## Searching crystals that contain cobalt for a target maximum zone-centre phonon frequency without LO shift

Among 15 crystals that contain cobalt, the search looks for a maximum zone-centre phonon frequency without LO shift of 278.53 cm⁻¹, within 10.00 cm⁻¹. Each candidate receives its own calculation with PET-OMat-S in UPET.

The table below lists the mean nearest-neighbour distance for each candidate, taken from earlier calculations.

```
candidate    structure  mean nearest-neighbour distance (Å)
Hf2CoNi3Si4      P-4m2                               2.3834
CoNi4Si10         R-3m                               2.3218
Fe4CoNi             Pm                               2.4438
Co9Rh             Amm2                               2.4716
Co3Ni2Pd2          R3m                               2.5263
Fe2CoNi           Pmm2                               2.4542
Co2Ni2Ru          R-3m                               2.4893
CoNiB2          Pmc2_1                               1.9591
In2CoF4         I4/mmm                               2.3004
CoPt5Si2Ge        Amm2                               2.3939
Al2CoNi           Pmma                               2.4754
Fe2Co2Pd3         I4mm                               2.5573
Mn2Co2N           Cmmm                               1.8994
TaCo4Ir2W         Amm2                               2.5793
Ti2VCo2Ge        P-6m2                               2.4833
```

For crystals that contain cobalt, earlier results link a larger mean nearest-neighbour distance to a lower maximum zone-centre phonon frequency without LO shift in most cases. The choice of the next candidate follows this trend. The first result, for Al2CoNi, is 364.14 cm⁻¹. The result exceeds the target. The search moves to a larger mean nearest-neighbour distance and takes TaCo4Ir2W (2.5793 Å), which gives 266.13 cm⁻¹. A straight line through the last two results reaches the target at a mean nearest-neighbour distance near 2.5662 Å. Nearest among those left is Fe2Co2Pd3 (2.5573 Å), with a result of 248.45 cm⁻¹. Fe2Co2Pd3 moves the result away from the target, which shows that the mean nearest-neighbour distance alone does not decide the outcome. Since the value lies below the target, the search picks Co3Ni2Pd2, whose mean nearest-neighbour distance of 2.5263 Å is smaller. It gives 266.84 cm⁻¹. Too low. A candidate with a smaller mean nearest-neighbour distance follows, namely Co2Ni2Ru at 2.4893 Å, and yields 279.19 cm⁻¹. With this match, the search concludes after five runs.